This search concerns Ta3W5 (Pmmm). We want its lattice parameter c to come to 9.2274 Å, within 0.0090 Å, by choosing the share of W replaced by Nb. Each setting is calculated with r2SCAN in GPAW 26.7.0. Only a fixed set of settings is available. These are 0, 20, 60, 80 and 100 %.

At 60 %, the first run gives 9.2523 Å. The result is above the target. We do not yet know the direction. A second run at 80 % gives 9.2991 Å. The direction was wrong. We switch to the other side with 20 %. This gives 9.2310 Å. The tolerance is met. The search took three runs in total.

Every run from this section appears in the following table. The rows follow the order of the runs.

| share replaced (%) | c (Å) |
|---|---|
| 60 | 9.2523 |
| 80 | 9.2991 |
| 20 | 9.2310 |